## The in-plane stress of BaSn2PbO6 (I-42m) as the biaxial strain in the (001) plane is varied

This section finds the biaxial strain in the (001) plane that gives BaSn2PbO6 (I-42m) an in-plane stress of -7.787 GPa, within 0.700 GPa. All runs used PBE as implemented in VASP. Only -3, -1.5, +1.5 and +3 % are available as settings for the runs.

The run at -1.5 % gives -3.695 GPa. It is known that more stretching needs more tensile stress. The result so far was too high, so the next setting was -3 %. This gave -7.660 GPa. The result is close enough to -7.787 GPa, so no further runs were needed.